Finding the strain along [001] under uniaxial stress that gives TiNb2CN2 (Imm2) a chosen volume per atom

Our question: at what strain along [001] under uniaxial stress does the volume per atom of TiNb2CN2 (Imm2) reach 10.43 Å³, within 0.01 Å³? We answer it with PET-OMAD-S calculations in UPET. Runs are possible at 0, +0.75, +1.5 and +2.25 %, and at no other setting.

Our starting point is 0 %. There the value is 10.33 Å³. We are too low at the moment. Recall that stretching a crystal usually gives it more volume. This points us to +1.5 %, which gives 10.40 Å³.

A linear estimate gives about +2.14 %. We pick +2.25 %, the closest available setting. The run gives 10.43 Å³. This is within the tolerance, and the search ends. In total we made three runs.

Here is the full list of runs. The order is the order of calculation.

| strain (%) | volume per atom (Å³) |
|---|---|
| 0 | 10.33 |
| 1.5 | 10.40 |
| 2.25 | 10.43 |